## Finding the pressure that gives TaO2F (P4_2/mmc) the wanted band gap

This entry tracks the search for the pressure that brings the band gap of TaO2F (P4_2/mmc) to 2.016 eV, within 0.004 eV, using PBE calculations in SIESTA. We only have calculations at 0, 1.5, 3, 4.5 and 6 GPa, so those are the settings to choose from.

The search begins at 0 GPa, with a result of 1.976 eV. At the end of the range, the first run gave a value that is too low. That leaves settings on one side only. Next is 1.5 GPa, which gives 1.997 eV. From the last two runs, a linear estimate gives roughly 2.9 GPa. The next run is at 3 GPa, the nearest available, and gives 2.018 eV. That counts as a match for the target, and the search ends here after three runs.